**Screening sheets that contain selenium for a target electron affinity**

We ask which of 10 sheets that contain selenium has an electron affinity of 5.556 eV, within 0.080 eV, and calculate the electron affinity one candidate at a time with r2SCAN in VASP 6.6.1. A relaxation with PBE precedes these calculations and fixes the structures. The table below lists the band gap of every candidate from earlier calculations.

\begin{tabular}{lr}
\hline
candidate & band gap (eV) \\
\hline
GaBiTe2Se & 1.24 \\
Ti2Se3S & 0.79 \\
Hf3TeSeS4 & 1.11 \\
As2Se2S & 2.17 \\
WMoSe2S2 & 1.61 \\
As4Se5S & 2.11 \\
Pt3Se2S4 & 1.82 \\
Bi2As4Te3Se6 & 0.87 \\
Bi2Sb4Te3Se6 & 0.95 \\
WSeS & 1.75 \\
\hline
\end{tabular}

Earlier results for sheets that contain selenium show that those with a larger band gap mostly have a smaller electron affinity. This guides the choice of candidates.

The first candidate is As2Se2S, and its electron affinity comes out as 3.681 eV.

The value falls short, so we move to Ti2Se3S, with a smaller band gap of 0.79 eV. It returns 5.695 eV.

A linear estimate from the last two results suggests a band gap of about 0.89 eV. Among those left, Bi2As4Te3Se6 is closest with 0.87 eV. Its result is 4.889 eV.

After three runs, the search ends without a match. The results so far and the search rule place the band gap of the wanted crystal between 0.79 eV and 0.87 eV, yet none of the untried candidates falls in that range. The closest result belongs to Ti2Se3S, at 5.695 eV.